## Tuning the transverse strain of Sn2TeS3 (R-3m) by strain along [11-20] under uniaxial stress

For Sn2TeS3 (R-3m), the strain along [11-20] under uniaxial stress is sought at which the transverse strain equals -0.6 % to within 0.1 %. The runs use PBEsol in the unnamed code. Calculations can be done at -2, -1, +1 and +2 % and at no other setting.

The first run, at -1 %, gives 0.3 %. It is known that a crystal that is stretched in one direction usually shrinks across it. With the current value too high, the search continues at +1 %, which yields -0.3 %. A straight line through the two latest results crosses the target near +2.0 %. The closest available setting is +2 %, and it yields -0.6 %. This is within the tolerance, and the search ends.